The mean nearest-neighbour distance of MgF2 (rutile) is to be brought to 1.9901 Å (tolerance 0.0009 Å) by varying the strain along [110] under uniaxial stress. Each run uses PBEsol+D3 in GPAW. Available settings for the runs: -0.8, 0, +0.8 and +1.6 %. No other values can be run.

The first calculation, at 0 %, yields 1.9792 Å. With the value too low, +0.8 % is taken next, since stretching a crystal usually moves its atoms apart. Obtained: 1.9869 Å. Not yet far enough. Continuing in the same direction to +1.6 % gives 1.9900 Å. That meets the target 1.9901 Å within tolerance. Search stopped after three runs.

All runs described above are listed below in the order they were made.

| strain (%) | mean nearest-neighbour distance (Å) |
|---|---|
| 0 | 1.9792 |
| 0.8 | 1.9869 |
| 1.6 | 1.9900 |